Goal: find the biaxial strain in the (001) plane at which the density of YSc4N5 (C2/m) reaches 4.937 g/cm³, within 0.010 g/cm³. Calculations with LDA in SIESTA answer this. We can run at -2, -1, 0, +1 and +2 %, nothing in between.

Run one is at 0 % and gives 4.870 g/cm³. Current result too low, and stretching a crystal usually lowers its density, so the search moves to -1 %. Result: 4.941 g/cm³. The search ends with this run, as the result lies within the tolerance. Exactly 4.937 g/cm³ would need about -0.94 %, interpolated between the runs.